Finding the biaxial strain in the (0001) plane that gives Li2ZnAg4Pb (R-3m) the wanted mean nearest-neighbour distance

We look for the biaxial strain in the (0001) plane that gives Li2ZnAg4Pb (R-3m) a mean nearest-neighbour distance of 2.729 Å, within 0.001 Å, using PBE calculations in CP2K 2026.2. Keep in mind that calculations are possible at -3.6, -2.4, -1.2 and 0 % only.

The first run, at 0 %, gives 2.736 Å.

So far the result is too high, and it is known that stretching a crystal usually moves its atoms apart. The search therefore continues with -2.4 % and obtains 2.716 Å.

Next, a linear estimate from the last two runs gives about -0.8 %, so the run is made at -1.2 %. It gives 2.729 Å.

The target of 2.729 Å is now met within the tolerance, and the search is complete.